Finding the right biaxial strain in the (0001) plane for a target Fermi velocity in NbN (NiAs type)

At which biaxial strain in the (0001) plane does the Fermi velocity of NbN (NiAs type) come to 4.76 ×10⁵ m/s, within 0.01 ×10⁵ m/s? I tried to answer this with TPSS calculations in Quantum ESPRESSO. The structures themselves come from an earlier relaxation with PBEsol. Only the following settings could be computed: 0, +0.8, +1.6 and +2.4 %.

I started at +2.4 % and got 4.84 ×10⁵ m/s. At the edge of the available range, the first setting gives a value above the target. The search is thus restricted to one side. Setting +1.6 % is tried next and yields 4.82 ×10⁵ m/s. The last step helped but was not enough. Going on to +0.8 %, I obtained 4.78 ×10⁵ m/s. I moved the right way but fell short, so next came 0 %, which gives 4.72 ×10⁵ m/s. Neither 0 % nor +0.8 % comes close enough, even though these neighbouring settings bracket the target of 4.76 ×10⁵ m/s. Of the two, +0.8 % gets nearer, with 4.78 ×10⁵ m/s. Drawing a straight line between their results, I estimate the target would be reached at about +0.53 %.